Task: find the pressure at which LaHO (Fddd) has a change in volume per atom of -3.114 % (tolerance 0.400 %). Calculations are run with optB88-vdW in SIESTA 5.4.2. Only the settings 3, 6, 9 and 12 GPa are available for calculation.

The first run is made at 12 GPa. Result: -10.994 %.

The first run was made at an end of the available range and gave a value that was too low, so only settings on one side remain. 6 GPa was run next and gave -6.202 %.

By a straight line through the two latest results, the target lies at about 2.1 GPa. The run at 3 GPa, nearest to it, gives -3.323 %.

This meets the target of -3.114 % within the tolerance. No further runs were made.